This study seeks the biaxial strain in the (010) plane that brings the density of states near the Fermi level of RuWO4 (Cmmm) to 0.43 states/eV per atom, within 0.01 states/eV per atom, by means of PBE calculations with CP2K 2026.2. The available runs are restricted to settings of -2, -1, 0, +1 and +2 %.

The search starts at 0 % and returns 0.47 states/eV per atom. The value lies above the target. To establish the direction of change, a second run at +2 % is made, giving 0.51 states/eV per atom. From a linear estimate through the last two points, the target is expected near -2.0 %. We therefore run at -2 %, the closest available setting, and obtain 0.43 states/eV per atom. This falls within the tolerance, and the search is accordingly concluded.